Here the biaxial strain in the (010) plane serves as the setting to be tuned. The goal is a volume per atom of 16.976 Å³ for Zn4S3O (Cm), within 0.050 Å³, as calculated with PBEsol in VASP. The available runs cover the settings -2.4, -1.2, 0, +1.2 and +2.4 %. No other setting can be run.

The initial setting is 0 %. It gives 17.213 Å³.

It is known that stretching a crystal usually gives it more volume. With the current value too high, this fixes the side on which the next setting lies. The run at -1.2 % gave 16.996 Å³.

The result meets the target of 16.976 Å³ within the tolerance. No further run is needed, and the search ends after two runs.